In this example we search for a value of the strain along [001] under uniaxial stress. At that value, the density of Sc5In2N7 (I4/mmm) should be 5.448 g/cm³, give or take 0.004 g/cm³. We use PET-OMat-S in UPET for every run. Only the following settings can be chosen for a run: -1.5, -0.75, 0, +0.75 and +1.5 %.

At 0 %, the first calculation yields 5.467 g/cm³. The current value is too high. Here the physics helps, since stretching a crystal usually lowers its density. The next setting is therefore +1.5 %. It gives 5.427 g/cm³. A straight line through the two latest points crosses the target at roughly +0.71 %. So we go to +0.75 %, the nearest setting. This gives 5.448 g/cm³. The result is close enough to the target of 5.448 g/cm³. We can stop the search now.

The next table repeats each run from the steps above. The rows follow the order of the runs.

| strain (%) | density (g/cm³) |
|---|---|
| 0 | 5.467 |
| 1.5 | 5.427 |
| 0.75 | 5.448 |